### In search of the right share of Te replaced by Se: the density of Mg3ZnTe4 (Cmmm)

The aim here is to find the share of Te replaced by Se at which Mg3ZnTe4 (Cmmm) attains a density of 4.963 g/cm³, to within 0.020 g/cm³. The answer comes from calculations with r2SCAN, run in VASP 6.6.1. Calculations are available only at the following settings: 0, 12.5, 50, 75 and 100 %.

At 12.5 %, the starting point, the calculation returns 5.016 g/cm³. The value exceeds the target. Since one point alone gives no direction, a further run follows at 50 %, yielding 4.957 g/cm³. That is close enough to the target of 4.963 g/cm³, so the search stops after two runs.